At which pressure does the volume per atom of RuGeSe4 (Cmmm) reach 21.447 Å³, within 0.030 Å³? Calculations with PET-OMAD-S in UPET 0.3.1 answer this. We can run at 0, 0.5, 1 and 2 GPa. No other settings are possible.

At 0 GPa, the first run yields 21.604 Å³. The value so far is too high. We know that pressure lowers the volume per atom. This points to 1 GPa as the next setting. It gives 21.320 Å³. A linear estimate from the last two runs points to about 0.55 GPa. We run at 0.5 GPa, the closest setting available. The result is 21.461 Å³. This result meets the target. The search stops after three runs.

Here are the runs described above, listed in the order made.

| pressure (GPa) | volume per atom (Å³) |
|---|---|
| 0 | 21.604 |
| 1 | 21.320 |
| 0.5 | 21.461 |